We search among 8 crystals of space group Pm that contain sulfur for a crystal with an effective hole mass of 0.27 mₑ, within 0.01 mₑ. We calculate the effective hole mass for one candidate at a time with PBE in GPAW 26.7.0. All calculations use structures that we first relax with PBEsol. Earlier calculations provide the minimum direct gap of each candidate, listed in the following table.

| candidate | minimum direct gap (eV) |
|---|---|
| Cd4TeSeS2 | 0.3 |
| Ga4SeS3 | 2.0 |
| Cd2SeS | 0.8 |
| Zn6Cd2TeSeS6 | 0.7 |
| HgPb3SeS3 | 1.2 |
| In4SeS3 | 1.5 |
| MgZn2CdS4 | 2.0 |
| Al4SeS3 | 2.0 |

For crystals of space group Pm that contain sulfur, a larger minimum direct gap mostly goes with a larger effective hole mass in earlier results. We use this trend to choose the next candidate.

MgZn2CdS4 comes first, with a calculated effective hole mass of 0.49 mₑ.

A smaller minimum direct gap should lower the result, so we calculate HgPb3SeS3, with 1.2 eV, and find 0.30 mₑ.

The result lies above the target, which points to Cd2SeS with its smaller minimum direct gap of 0.8 eV. It yields 0.27 mₑ.

The value matches the target of 0.27 mₑ within the tolerance, so this crystal ends the search after three runs.